**Biaxial strain in the (001) plane required for a target c-axis Drude plasma energy of HfH2 (I4/mmm)**

Calculations with PBEsol in the unnamed code determine the biaxial strain in the (001) plane at which the c-axis Drude plasma energy of HfH2 (I4/mmm) comes to 4.043 eV, within 0.005 eV. Settings other than -1.6, -0.8, 0, +0.8 and +1.6 % are not available.

The first run, at 0 %, gives 4.100 eV. Since the result is too high and the direction is not yet known, a second run at +0.8 % follows, giving 4.129 eV. A linear estimate from the last two runs puts the target near −1.57 %. The closest setting available is −1.6 %, which gives 4.045 eV. The target 4.043 eV is met within the tolerance, which ends the search after three runs.